**A target effective electron mass among crystals that contain indium**

Which of 14 crystals that contain indium has an effective electron mass of 0.35 mₑ, within 0.02 mₑ? We calculate the effective electron mass for one candidate at a time with r2SCAN in the unnamed plane-wave code. Earlier calculations give the minimum direct gap of each candidate:

| candidate | minimum direct gap (eV) |
|---|---|
| InAlN2 (P-3m1) | 1.891 |
| Sc2AlInO6 (R3) | 4.587 |
| NaInSnO4 (Pmc2_1) | 2.365 |
| YInB2N4 (Cm) | 1.091 |
| LuInSi2O7 (C2) | 4.227 |
| MgInAgSe3 (Cm) | 0.707 |
| YAlIn2O6 (R3) | 3.396 |
| Al3InSb3As (R3m) | 1.099 |
| AlGa2In2As5 (R3m) | 0.360 |
| AlInP2 (R3m) | 1.930 |
| In3As2P (Imm2) | 0.368 |
| Sc2Al2InN5 (C2/m) | 2.429 |
| GaIn4P5 (R3m) | 0.874 |
| LuInO3 (R-3c) | 1.909 |

In crystals that contain indium, a larger minimum direct gap tends to come with a larger effective electron mass. Earlier results show this, and it steers the next pick. We start with Al3InSb3As, which gives 0.16 mₑ. The result falls short of the target, so a larger minimum direct gap is needed. Sc2Al2InN5 has 2.429 eV and gives 0.58 mₑ. With a straight line through the last two results, we expect the target near a minimum direct gap of 1.701 eV. We take InAlN2 (1.891 eV) and get 0.21 mₑ. A linear estimate from the last two points gives a minimum direct gap of about 2.095 eV. Of those left, AlInP2 comes nearest, with 1.930 eV. It gives 0.36 mₑ. That matches the target of 0.35 mₑ. The search ends here.